Here I look among 10 crystals of space group I-42d for one with a band gap of 1.408 eV within 0.100 eV, calculating each candidate in turn with HLE17 in VASP 6.6.1. I took the crystal structures from earlier relaxations with HSE06. Known in advance is the mean atomic mass of each candidate, as follows.

<table>
<tr><th>candidate</th><th>mean atomic mass (u)</th></tr>
<tr><td>SiO2</td><td>20.0</td></tr>
<tr><td>CdGeP2</td><td>61.7</td></tr>
<tr><td>GeO2</td><td>34.9</td></tr>
<tr><td>SnO2</td><td>50.2</td></tr>
<tr><td>ZnSiP2</td><td>38.9</td></tr>
<tr><td>MgSiAs2</td><td>50.6</td></tr>
<tr><td>GeS2</td><td>45.6</td></tr>
<tr><td>InAgS2</td><td>71.7</td></tr>
<tr><td>ScAgS2</td><td>54.2</td></tr>
<tr><td>ZnSiAs2</td><td>60.8</td></tr>
</table>

In earlier results for crystals of space group I-42d, the band gap is mostly smaller when the mean atomic mass is higher. This tells me which candidate to try.

For ZnSiP2, my first candidate, I obtain 2.341 eV. The result is above the target. Next I try GeS2, whose mean atomic mass is higher (45.6 u), and obtain 3.055 eV. Contrary to the rule of thumb, GeS2 brings me further from the target. I note that the mean atomic mass is not all that counts and carry on. To bring the value down I need a higher mean atomic mass, so I calculate ZnSiAs2 (60.8 u) and find 1.332 eV. This is the crystal I was looking for, found after three runs.